**Finding the thickness of a film with (100) faces at which TaVN2 (Imm2) reaches a set work function**

Problem: at which thickness of a film with (100) faces does the work function of TaVN2 (Imm2) reach 3.988 eV, within 0.004 eV? Calculations with PBEsol in SIESTA 5.4.2 answer this. All structures come from an earlier relaxation with PBE, a different method. Results can be obtained for 4.3, 5.8, 7.2 and 8.6 Å, and for no other settings.

Run one is made at 7.2 Å and gives 3.980 eV.

Too low so far. A second run at 5.8 Å, needed to see the direction, gives 3.943 eV.

The value moved away from the target. Going the other way, to 8.6 Å, gives 3.990 eV.

The run at 8.6 Å gives 3.990 eV and so meets the target. The search needed three runs.